Which of the crystals that contain nickel has the wanted elastic constant C12

We want to find, among 12 crystals that contain nickel, a crystal whose elastic constant C12 is 141.8 GPa, allowing 5.0 GPa. The elastic constant C12 is calculated for one candidate after another with r2SCAN in GPAW.

For each candidate the formation energy is known from earlier calculations, and the values are as follows.

| candidate | structure | formation energy (eV/atom) |
|---|---|---|
| AlNi | R-3m | -0.40 |
| NiSi2 | fluorite | -0.34 |
| Ni3Ru | Cu3Au type | 0.20 |
| HfNiGe | half-Heusler | -0.81 |
| ScNiSb | half-Heusler | -1.00 |
| LiNi2Sn | Heusler | -0.21 |
| NiH | rock salt | 0.00 |
| HfNiSi | half-Heusler | -0.85 |
| AlNi | CsCl type | -0.67 |
| TiNiGe | half-Heusler | -0.76 |
| TiNi3 | Cu3Au type | -0.45 |
| Li2InNi | F-43m | -0.20 |

We are guided by earlier results for crystals that contain nickel, in which those with a higher formation energy mostly show a higher elastic constant C12.

1. The search begins with Ni3Ru, whose elastic constant C12 turns out to be 213.5 GPa.
2. Since the value is too high, we pick a candidate with a lower formation energy. That is NiSi2, at -0.34 eV/atom, which yields 141.7 GPa.

So this is the crystal in question, and no further candidates need to be checked.